The aim is the strain along [0001] under uniaxial stress at which GaAs (wurtzite) has a density of 5.271 g/cm³ (tolerance 0.004 g/cm³). Runs were done with r2SCAN in GPAW 26.7.0. There are no runs outside -0.75, 0, +0.75 and +1.5 %, so intermediate settings cannot be checked.

The initial calculation at 0 % gives 5.246 g/cm³.

Current result: too low. Stretching a crystal usually lowers its density, so the correction points one way, and −0.75 % is the next run. It gives 5.272 g/cm³.

That is close enough to 5.271 g/cm³ to be within the tolerance, so no further runs are needed.